Which of the crystals that contain sodium has the wanted effective hole mass

Calculations in GPAW with PBEsol give the effective hole mass of one candidate at a time. The search covers 13 crystals that contain sodium. The target is 0.34 mₑ, within 0.04 mₑ.

From earlier calculations, we already have the band gap for each candidate:

```
candidate           band gap (eV)
Na2SrSiS4 (P-42c)            2.09
Na2SbPN4 (I-4)               2.37
NaCuS (P4/nmm)               0.34
Na3Sb (P6_3/mmc)             0.44
Na2Ga2Te3Se (Fmm2)           0.38
NaAlCd2Te4 (I-42m)           1.17
Na5InSe4 (P2_1/m)            1.42
Na2Si2Se5 (Cmcm)             2.44
Na2Li2TeSe (R3m)             2.08
Na8Tl2Br2Cl7F (Pm)           3.07
Na3LiGe4 (Pnma)              0.93
NaBiSe2 (R3m)                1.24
NaAsTeSe (P3m1)              0.58
```

A rule from earlier results applies to crystals that contain sodium. Those with a larger band gap mostly have a larger effective hole mass. So the band gap guides the choice. The search begins with Na2SrSiS4. It gives 1.26 mₑ. That is too high. So a crystal with a smaller band gap comes next: NaCuS, whose band gap is 0.34 eV. It gives 0.28 mₑ. By a straight line through the last two points, the target needs a band gap near 0.45 eV. Na3Sb is closest, at 0.44 eV, and gives 0.19 mₑ. The result for Na3Sb moved away from the target. The rule of thumb failed here. Band gap is not all that counts. The search goes on. Since the value is too low, NaAsTeSe follows, its band gap being larger at 0.58 eV. It yields 0.18 mₑ. NaAsTeSe did not follow the trend. Its result lies further from the target. Clearly band gap is only part of the picture. The search goes on. We need to go up, so we try Na3LiGe4, whose band gap of 0.93 eV is larger. The calculation gives 0.36 mₑ. It meets the tolerance. This crystal is the answer, found after five runs.